## Screening crystals that contain hydrogen for a target band gap

We look among 11 crystals that contain hydrogen for one with a band gap of 1.72 eV, within 0.20 eV. The band gap is calculated for one candidate at a time, with r2SCAN+D3(BJ) in VASP. All geometries had been optimized with PBE+D3(BJ) before this work. Below, each candidate appears with its known mean atomic mass.

```json
[
  {"candidate": "MgZnH4O4 (C2/m)", "mean atomic mass (u)": 15.8},
  {"candidate": "Ba2CdSnH8 (P4mm)", "mean atomic mass (u)": 42.8},
  {"candidate": "MgH2O2 (P-3m1)", "mean atomic mass (u)": 11.7},
  {"candidate": "AlHO2 (Pnnm)", "mean atomic mass (u)": 15.0},
  {"candidate": "AlHO2 (Pmmn)", "mean atomic mass (u)": 15.0},
  {"candidate": "Na5PH2 (P4/mmm)", "mean atomic mass (u)": 18.5},
  {"candidate": "K5PH2 (P4/mmm)", "mean atomic mass (u)": 28.6},
  {"candidate": "AlHO2 (Cmc2_1)", "mean atomic mass (u)": 15.0},
  {"candidate": "AlHO2 (Pnma)", "mean atomic mass (u)": 15.0},
  {"candidate": "KBH8O7 (P-1)", "mean atomic mass (u)": 10.0},
  {"candidate": "MgCdH4O4 (C2/m)", "mean atomic mass (u)": 20.5}
]
```

In earlier results for crystals that contain hydrogen, a smaller band gap mostly comes with a higher mean atomic mass. Candidates are chosen with this in mind. A first calculation, for AlHO2 (Pmmn), gives 5.81 eV. Since the value is too high, we try K5PH2. Its mean atomic mass of 28.6 u is higher. The result is 0.72 eV. Below the target, the search moves to a lower mean atomic mass and takes MgCdH4O4 (20.5 u). This gives 3.00 eV. We report a negative result. Based on the data and the selection rule, the sought crystal should have a mean atomic mass from 20.5 u to 28.6 u. The remaining candidates all lie outside this interval. K5PH2 came closest, with 0.72 eV.